Task: find the uniaxial strain along z at which the volume per atom of BaTe (rock salt) reaches 42.9 Å³ within 0.1 Å³, using PBE calculations in the unnamed plane-wave code. The search is restricted to the settings -2.5, -2, -0.5 and 0 %.

The run at 0 % comes out at 44.1 Å³. The current value is too high. As stretching a crystal usually gives it more volume, -2 % is the setting to try next. It gives 43.2 Å³. A straight line through the last two runs reaches the target near -2.67 %. The nearest available setting, -2.5 %, gives 43.0 Å³. The target of 42.9 Å³ is met within the tolerance, and the search stops here.